The task is to determine at which biaxial strain in the (001) plane the mean nearest-neighbour distance of PtSi (Pnma) comes to 2.438 Å within 0.001 Å. Each run is a PBE calculation in GPAW 26.7.0. The setting cannot be varied freely here, because results can be obtained at -1.2, 0, +1.2 and +2.4 % and at no other values.

We begin at 0 % and obtain 2.443 Å. At this stage the value is too high. It is known that stretching a crystal usually moves its atoms apart, and so the setting −1.2 % should bring the value closer to the target. The run gives 2.438 Å. This falls within the tolerance, and with it the search ends after two runs in all.